One candidate at a time, PBEsol runs in VASP 6.6.1 look for a crystal among 12 films that contain selenium with an ionisation energy of 5.74 eV, within 0.07 eV. The band gap of every candidate is known from earlier calculations and listed below.

| candidate | crystal structure | film | band gap (eV) |
|---|---|---|---|
| LaBiSe2O(100) | P4/nmm | 8.2 Å | 0.7 |
| CsKSe(110) | half-Heusler | 14.2 Å | 1.7 |
| Ga2Se3(0001) | P6_122 | 6.4 Å | 1.7 |
| Hg2TeSe(11-20) | R3m | 11.2 Å | 0.3 |
| Zn2SeS(11-20) | P3m1 | 3.9 Å | 3.0 |
| MgCdSeS(11-20) | P3m1 | 16.7 Å | 2.0 |
| MgCd3Se2S2(010) | Cm | 10.5 Å | 1.7 |
| ZnSe(10-10) | wurtzite | 13.8 Å | 1.6 |
| Cd5Te3Se2(100) | I-4m2 | 6.7 Å | 1.2 |
| CdCu2GeSe4(100) | I-42m | 8.6 Å | 0.7 |
| AlInSe3(11-20) | R3c | 10.0 Å | 0.8 |
| ScTlSe2(11-20) | R-3m | 5.8 Å | 0.6 |

Earlier results for films that contain selenium show that a larger band gap mostly goes with a higher ionisation energy, which guides the choice.

First up is Cd5Te3Se2(100), at 5.29 eV. Since the result falls short of the target, the next candidate is chosen with a larger band gap. This is ZnSe(10-10), with a band gap of 1.6 eV, and its calculation yields 5.65 eV. The result is too low. Next comes Ga2Se3(0001), whose band gap is larger (1.7 eV). It gives 5.70 eV. That matches the target of 5.74 eV, so this is the crystal sought, found after three runs.